This section looks for a surface energy of 2.214 J/m² among 8 films with (11-20) faces, with a tolerance of 0.080 J/m². Calculations use PET-OMat-S in UPET and are done one by one.

The following table gives the mean nearest-neighbour distance of every candidate. The values come from earlier calculations.

```
candidate          crystal structure    film  mean nearest-neighbour distance (Å)
TiTaC2(11-20)                   R-3m   4.6 Å                                 2.15
LaCuO2(11-20)                   R-3m   5.8 Å                                 1.93
Na3I2Br(11-20)                 P-6m2   6.5 Å                                 2.99
NiAuSn2(11-20)                 P-3m1   8.4 Å                                 2.60
Cd5Te4S(11-20)                   R3m   6.9 Å                                 2.73
ZrV2CN2(11-20)                  P3m1   7.6 Å                                 1.99
Ni2Ru2SiGe(11-20)               P3m1   8.2 Å                                 2.44
GaIn3P4(11-20)                   R3m  10.2 Å                                 2.49
```

Among films with (11-20) faces, earlier results link a larger mean nearest-neighbour distance to a lower surface energy in most cases. We use this to choose.

We start with TiTaC2(11-20), which gives 3.439 J/m².

The result exceeds the target. We move to NiAuSn2(11-20), with a larger mean nearest-neighbour distance of 2.60 Å, and get 0.801 J/m².

A straight line through the last two results puts the target at a mean nearest-neighbour distance of about 2.36 Å. Of those left, Ni2Ru2SiGe(11-20) is nearest, with 2.44 Å. It gives 1.552 J/m².

The search ends without a match. Based on the results so far and the search rule, the wanted crystal should have a mean nearest-neighbour distance between 2.15 Å and 2.44 Å. No untried candidate falls in that range. The closest result was for Ni2Ru2SiGe(11-20), at 1.552 J/m².